The question is which biaxial strain in its plane brings the band gap of WMoSe2S2 (single layer) to 1.360 eV, within 0.030 eV. Calculations with PBE in GPAW answer it. Runs are possible only at 0, +0.8, +1.6 and +3.2 %.

The first run, at 0 %, gives 1.612 eV. The first setting lay at the edge of the range. The resulting value was too high. The search could only continue in one direction. It continued with +0.8 %. The value there is 1.525 eV. The linear estimate from the last two runs is about +2.32 %. The closest setting on offer is +1.6 %. The result is 1.357 eV. This matches the target within the tolerance. The search ends here.